We search for the strain along a shortest lattice vector under uniaxial stress that brings the minimum direct gap of WMoSe2S2 (single layer) to 1.46 eV within 0.01 eV, using PBE in GPAW 26.7.0. The setup permits calculations at 0, +0.8, +1.6 and +3.2 % and at no other settings.

A first calculation at 0 % returns 1.48 eV. The search opens at the extreme end of the range, and the result there is too high. That leaves settings on one side only. We run +1.6 % next and obtain 1.44 eV. A linear estimate from the last two results points to roughly +0.80 %, so the next run goes to +0.8 %, the closest available setting, and returns 1.46 eV. This lies within the tolerance around the target of 1.46 eV, so the search stops after three runs.